Which of the crystals of space group Cmmm reaches a given volume per atom

The question here is which of 12 crystals of space group Cmmm reaches a volume per atom of 11.349 Å³, within 0.100 Å³. Candidates are calculated one after the other with rigid-ion Morse, using LAMMPS 22 Jul 2025.

The table below lists the mean atomic mass of each candidate, which was known before the search began.

```json
[
  {"candidate": "Ba2SrZr2SnO9", "mean atomic mass (u)": 53.83},
  {"candidate": "Ti3SiO8", "mean atomic mass (u)": 24.97},
  {"candidate": "Mg5ZnO6", "mean atomic mass (u)": 23.57},
  {"candidate": "Sr3Ti2SnO9", "mean atomic mass (u)": 41.42},
  {"candidate": "Si3SnO8", "mean atomic mass (u)": 27.58},
  {"candidate": "Ti2Sn3O10", "mean atomic mass (u)": 40.79},
  {"candidate": "TiSnO4", "mean atomic mass (u)": 38.43},
  {"candidate": "MgZnO2", "mean atomic mass (u)": 30.42},
  {"candidate": "SiSn3O8", "mean atomic mass (u)": 42.68},
  {"candidate": "Zr2SiGeO8", "mean atomic mass (u)": 34.26},
  {"candidate": "TiSiO4", "mean atomic mass (u)": 23.32},
  {"candidate": "TiGeO4", "mean atomic mass (u)": 30.75}
]
```

Within crystals of space group Cmmm, previous results show a link between the two properties: a higher mean atomic mass mostly means a larger volume per atom. The next candidate is chosen with this in mind.

The search begins with Zr2SiGeO8, which gives 10.784 Å³. The last result is too low, so a crystal with a higher mean atomic mass is next: TiSnO4, whose mean atomic mass is 38.43 u. It gives 11.198 Å³. By a linear estimate from the last two results, the target corresponds to a mean atomic mass near 39.95 u. The closest remaining candidate is Ti2Sn3O10 (40.79 u), which yields 11.346 Å³. This crystal meets the target of 11.349 Å³, which ends the search.